Which of 15 crystals that contain aluminium has a formation energy of -1.3037 eV/atom, within 0.0600 eV/atom? Candidates were calculated one at a time with LAK in VASP 6.6.1.

Each candidate's volume per atom, known from previous calculations, is shown in the table below.

| candidate | structure | volume per atom (Å³) |
|---|---|---|
| Al4Sb3As | P-43m | 28.85 |
| Al3BN4 | P-43m | 9.30 |
| Al4Ni3Pt | Cmmm | 12.71 |
| Al2PbC2 | P-3m1 | 14.60 |
| ScAl2N3 | P3m1 | 11.91 |
| Al3RhIr2 | P-3m1 | 13.55 |
| AlBPN | P3m1 | 11.59 |
| Li8AlGa3Rh4 | P-43m | 13.66 |
| NbAlFe2 | Heusler | 13.14 |
| NbAl | WC type | 17.72 |
| Al2Mo3 | P4/mbm | 15.67 |
| ScAlInN3 | P3m1 | 10.97 |
| ScAl3N4 | Cm | 11.49 |
| LaAlO3 | R-3c | 11.14 |
| Al4As3P | P-43m | 22.81 |

The candidates were ordered using earlier results for crystals that contain aluminium: in those, a larger volume per atom mostly meant a higher formation energy.

The first candidate was Al4Sb3As, with a formation energy of -0.3001 eV/atom.

The result was too high. Next came Al4As3P, with a smaller volume per atom of 22.81 Å³, which gave -0.6237 eV/atom.

A straight line through the last two results put the target at a volume per atom of about 10.12 Å³. Of the candidates left, Al3BN4 came nearest, at 9.30 Å³, and gave -1.2835 eV/atom.

This crystal met the target within the tolerance, so the search ended here.